A search over the strain along [010] under uniaxial stress for a given density of ReMoS4 (Pmma)

For ReMoS4 (Pmma), the question was which strain along [010] under uniaxial stress would bring the density to 6.63 g/cm³, within 0.01 g/cm³. Runs with PBE+D3(BJ) in VASP were made to settle it. Only -1.5, 0, +1.5 and +3 % were open to calculation, so the answer had to be chosen from among these values.

The search started with a run at 0 %, which gave 6.67 g/cm³.
The result so far was too high. Since stretching a crystal usually lowers its density, the next run used +1.5 %, which gave 6.63 g/cm³.
The value was within the tolerance of the target, which ended the search.